Target: a minimum direct gap of 2.854 eV for TiO2 (C2/m), within 0.006 eV, reached by adjusting the strain along [010] under uniaxial stress. Each run is a PBE calculation in CP2K 2026.2. No settings other than -2, -1, 0, +1 and +2 % are available for runs.

The first run is made at −2 %. Result: 2.965 eV. An extreme setting was used first and produced a result above the target. Only one side of the range is left to search. 0 % gave 2.905 eV. A straight line through the last two runs reaches the target at about +1.7 %. The nearest available setting, +2 %, gives 2.853 eV. This result lies within the tolerance, so no further runs are needed. Total: three runs.